For MgZnCdO3 (P3m1), I searched for the thickness of a film with (11-20) faces that sets its electron affinity to 4.54 eV, within 0.02 eV, using PBEsol in GPAW. I could only run the calculations at 5, 6.6, 8.3 and 10 Å, so the answer has to come from those settings.

I began with 8.3 Å, which gives 4.43 eV. The result is too low, and I do not yet know which way to turn. At 5 Å, I get 4.11 eV.

That step went the wrong way, so I tried 10 Å, on the other side. It gives 4.53 eV. That result lies within the tolerance, so three runs were all it took.